# Search over strain along [11-20] under uniaxial stress for a chosen uniaxial stress in Y3Sc2AlN6 (P3m1)

The question is which strain along [11-20] under uniaxial stress gives Y3Sc2AlN6 (P3m1) a uniaxial stress of 4.211 GPa, within 0.500 GPa. It is answered by calculations with PBE, carried out in VASP. Calculations are available only at the following settings: -2.4, -1.2, +1.2 and +2.4 %.

The search begins at -2.4 %, which gives -6.802 GPa. It is known that more stretching needs more tensile stress. With the current value too low, the next run therefore uses +1.2 % and returns 2.994 GPa. Continuing in the same direction, the next run is made at +2.4 %, and gives 5.740 GPa. Between the adjacent settings +1.2 % and +2.4 % the result passes through the target of 4.211 GPa, but neither value is within the tolerance, so no setting is found. Of the two, +1.2 % comes closest, at 2.994 GPa. By linear interpolation the target corresponds to approximately +1.7 %.

Below, the runs set out above are listed in full, in the order in which they were made.

```
strain (%)  uniaxial stress (GPa)
-2.4                       -6.802
1.2                         2.994
2.4                         5.740
```